**How to set the share of Ti replaced by Sc so that Ti4Si3Ge (Cmmm) reaches a chosen lattice parameter a**

The question is at which share of Ti replaced by Sc the lattice parameter a of Ti4Si3Ge (Cmmm) reaches 7.5416 Å, within 0.0200 Å. I answered it with LDA calculations in Quantum ESPRESSO. The choice is limited to 0, 6.25, 12.5 and 25 %, so any answer has to be one of those.

A first calculation at 6.25 % comes out at 7.2743 Å. This falls short of the target. To find out which way to move, the next run is at 25 %, and it comes out at 7.5373 Å. That is within the tolerance, so the search stops here.